Biaxial strain in the (0001) plane that gives Si3N4 (P31c) the wanted band gap

For Si3N4 (P31c), the band gap depends on the biaxial strain in the (0001) plane. This search finds the biaxial strain in the (0001) plane that gives a band gap of 4.79 eV, within 0.03 eV. The calculations are done with PBEsol in CP2K. The crystal structures were relaxed beforehand with PBE. The available settings are limited to -1.5, -0.75, 0, +0.75 and +1.5 %.

A first calculation is made at +1.5 %. It returns 4.35 eV. An extreme setting was used first. Its result is too low. This leaves the settings on one side only. The workflow selects 0 % from them and obtains 4.66 eV.

The linear estimate through the two latest points is -0.63 %. Rounded to an available setting, this is -0.75 %. The calculation there gives 4.80 eV. This meets the tolerance. The workflow ends the search.